At which biaxial strain in the (110) plane does the phonon-limited electron mobility at 300 K in the strained plane of BP (zinc blende) reach 967.3 cm²/(V s), within 40.0 cm²/(V s)? This section answers the question with PBEsol calculations in Quantum ESPRESSO 7.5. The mobility also draws on other calculations: HSE06 bands from VASP, and GGA electron–phonon couplings from Quantum ESPRESSO. Calculations are available only at -0.75, 0, +0.75 and +1.5 %.

The first run, at 0 %, gives 1400.6 cm²/(V s). This is too high, and a single run does not show which direction lowers it, so a second run is made at +0.75 %. It gives 1592.3 cm²/(V s). Since the step took the result further from the target, the next run goes the opposite way, to −0.75 %. The result is 985.1 cm²/(V s). The value falls within the tolerance, which ends the search after three runs.